Films that contain silicon: selection by surface energy

Which of 8 films that contain silicon has a surface energy of 1.06 J/m², within 0.05 J/m²? To answer this, the surface energy is computed with r2SCAN+D4, using the unnamed code, for one candidate at a time.

The table below lists the mean nearest-neighbour distance of each candidate, taken from earlier calculations.

\begin{tabular}{lrrr}
\hline
candidate & crystal structure & film & mean nearest-neighbour distance (Å) \\
\hline
Si3N4(0001) & P6\_3/m & 7.3 Å & 1.6707 \\
SrSi2(001) & P4\_332 & 8.1 Å & 2.5937 \\
Sr3SiO(001) & Pnma & 10.6 Å & 2.6333 \\
Cu2SiS3(110) & Cmc2\_1 & 5.4 Å & 2.1411 \\
CdSiBi2(110) & I-42d & 11.5 Å & 2.7168 \\
Al2Ga2SiO8(001) & C2/m & 7.5 Å & 1.7845 \\
SiO2(101) & P4\_12\_12 & 8.2 Å & 1.6223 \\
ThSiO4(100) & I4\_1/amd & 10.7 Å & 1.7441 \\
\hline
\end{tabular}

In earlier results for films that contain silicon, those with a larger mean nearest-neighbour distance mostly had a lower surface energy. The search relies on this trend when choosing candidates.

The first candidate is Si3N4(0001), whose surface energy comes out as 3.23 J/m².

The value exceeds the target. The next choice is Sr3SiO(001), which has a larger mean nearest-neighbour distance of 2.6333 Å, and the calculation gives 0.69 J/m².

A straight line fitted to the previous two results reaches the target at a mean nearest-neighbour distance of about 2.4931 Å. Of those not yet calculated, SrSi2(001) (2.5937 Å) comes nearest and yields 1.02 J/m².

This crystal meets the target of 1.06 J/m² within the tolerance, and the search ends after three runs.